**Finding a crystal with a set density of states near the Fermi level among crystals that contain tantalum**

Using mBEEF in VASP, we calculate the density of states near the Fermi level of 14 crystals that contain tantalum one by one until a value of 0.567 states/eV per atom, within 0.050 states/eV per atom, turns up.

The candidates and their mean nearest-neighbour distance, as found in earlier calculations, are these:

| candidate | structure | mean nearest-neighbour distance (Å) |
|---|---|---|
| Ta2VC3 | P-3m1 | 2.16 |
| BaSrTa2O6 | P4/mmm | 2.19 |
| Ta2Al3Pt | R-3m | 2.62 |
| Zr2TiTaN2 | Amm2 | 2.14 |
| Hf3TaN4 | P4/mmm | 2.20 |
| TaNb | Cmmm | 2.83 |
| TaS | NiAs type | 2.49 |
| Ti2Ta3 | I4/mmm | 2.79 |
| BaTa2PbO6 | P4/mmm | 2.20 |
| BaTaO3 | cubic perovskite | 2.21 |
| TaCo2Ru | P4/mmm | 2.60 |
| TaC | zinc blende | 2.07 |
| TiTaSi | P-62m | 2.55 |
| Ta3Nb2 | I4/mmm | 2.83 |

The choice is guided by earlier results for crystals that contain tantalum, where a larger mean nearest-neighbour distance mostly went along with a higher density of states near the Fermi level.

First up is TiTaSi, which gives 0.720 states/eV per atom.

The value is above the target. A smaller mean nearest-neighbour distance is therefore sought, and TaS (2.49 Å) is calculated next, giving 0.567 states/eV per atom.

This crystal meets the target, and the search ends after two runs.